Candidate selection for a required formation energy among crystals of space group C2/m

This memo sets out a search among 11 crystals of space group C2/m for a formation energy of −0.54 eV/atom within 0.07 eV/atom, calculating one candidate at a time with PBEsol in VASP. Known values of mean atomic mass for the candidates are as follows.

```
candidate,mean atomic mass (u)
LiAgF,44.6
Sr2HfMoN4,63.2
HfGe3O8,43.7
Na2RuO3,32.5
Zr5C2N3,52.2
Mg5ZnO6,23.6
HfMoN2O2,55.7
HfTaC2,95.9
Ta3NbN4,86.5
Pd2Pt3,159.6
Pb4TeSe3,149.2
```

The selection draws on earlier results for crystals of space group C2/m, in which a higher mean atomic mass has mostly been accompanied by a higher formation energy. Na2RuO3 was calculated first and gives −1.38 eV/atom. This is below the target, so a crystal with a higher mean atomic mass was chosen next: Ta3NbN4, whose mean atomic mass is 86.5 u. It gives −1.30 eV/atom. The value falls short of the target. We therefore moved to Pb4TeSe3, whose mean atomic mass is higher at 149.2 u, and obtained −0.44 eV/atom. Since the value is too high, the search moves to a lower mean atomic mass and takes HfTaC2 (95.9 u), which yields −0.88 eV/atom. Search closed after four runs. On the results to date and the rule used to guide the search, the required crystal should have a mean atomic mass between 95.9 u and 149.2 u. None of the candidates not yet tried falls within that range. The nearest result was that of Pb4TeSe3, at −0.44 eV/atom.